**Screening crystals of two elements for a given density**

The aim is to find, among 12 crystals of two elements, one with a density of 4.15 g/cm³, to within 0.30 g/cm³. Candidates are calculated one after another with PET-MAD-S 1.6, using UPET.

The table below gives the known mean atomic mass of each candidate.

\begin{tabular}{lrr}
\hline
candidate & structure & mean atomic mass (u) \\
\hline
Ni2Ge & P6\_3/mmc & 63.3 \\
Si7C5 & Cm & 21.4 \\
MnBe2 & P6\_3/mmc & 24.3 \\
CuCl & wurtzite & 49.5 \\
Al7Ga & R-3m & 32.3 \\
K4Sb3 & Cmcm & 74.5 \\
Si7Ge3 & R3m & 41.4 \\
TlBi & R-3m & 206.7 \\
NbAg7 & Im-3m & 106.0 \\
GePb3 & P-4m2 & 173.6 \\
Zr5Bi4 & P6\_3/mcm & 143.6 \\
ScAu & CsCl type & 121.0 \\
\hline
\end{tabular}

In previous results for crystals of two elements, the density is mostly higher when the mean atomic mass is higher. That trend guides which candidate to try.

For GePb3, the first candidate, the result is 7.87 g/cm³. That is above the target, so the next candidate has a lower mean atomic mass: ScAu, at 121.0 u. It gives 10.27 g/cm³. Against expectation, the result for ScAu is further off. So more than the mean atomic mass matters, and we keep searching. Since the value lies above the target, we take Si7C5, whose mean atomic mass is lower at 21.4 u. Its result is 2.96 g/cm³. A straight line through the last two results puts the target at a mean atomic mass of about 37.6 u. Of the crystals left, Si7Ge3 comes nearest, at 41.4 u, and gives 3.30 g/cm³. Through the last two results a straight line suggests a mean atomic mass near 91.4 u. NbAg7, at 106.0 u, is the nearest of the remaining candidates and gives 10.02 g/cm³. A linear estimate through the last two points gives a mean atomic mass of about 49.6 u. The remaining crystal closest to that is CuCl, at 49.5 u. It comes out at 4.30 g/cm³. The result is within the tolerance. This is the crystal we were searching for.